**Selecting one of the crystals of two elements by its maximum zone-centre phonon frequency without LO shift**

In this section, 11 crystals of two elements were searched for one with a maximum zone-centre phonon frequency without LO shift of 85.41 cm⁻¹ to within 10.00 cm⁻¹. The runs were made one after another with PBEsol in the unnamed plane-wave code. Earlier calculations had already given the mean nearest-neighbour distance for every candidate. These values are collected below.

```
candidate             mean nearest-neighbour distance (Å)
TiAl3 (I4/mmm)                                       2.70
NiPt (P4/mmm)                                        2.60
Al2Co (antifluorite)                                 2.43
NbSi2 (Fddd)                                         2.55
SiO2 (Pna2_1)                                        1.62
ZnS (R3m)                                            2.32
InSb (CsCl type)                                     3.23
ThLa (CsCl type)                                     3.46
In2O (Pn-3m)                                         2.18
AgPt3 (Cu3Au type)                                   2.79
AgSn3 (P-3m1)                                        3.05
```

Previous results had indicated that, among crystals of two elements, a larger mean nearest-neighbour distance usually meant a lower maximum zone-centre phonon frequency without LO shift, and candidates were chosen with this in view. Starting with In2O, the calculation gave 313.42 cm⁻¹. The result exceeded the target, and a candidate with a larger mean nearest-neighbour distance was chosen, NbSi2 at 2.55 Å. This gave 412.60 cm⁻¹. With NbSi2, the search moved away from the target, contrary to the rule of thumb. The mean nearest-neighbour distance clearly did not account for everything, and the search continued. Since the result was too high, the search moved to AgSn3, a crystal with a larger mean nearest-neighbour distance of 3.05 Å. Its value was 124.24 cm⁻¹. A linear estimate from the last two results placed the target near a mean nearest-neighbour distance of 3.12 Å. The closest remaining candidate was InSb, with 3.23 Å, which gave 85.11 cm⁻¹. It was thus the crystal that had been looked for, with a result matching the target of 85.41 cm⁻¹.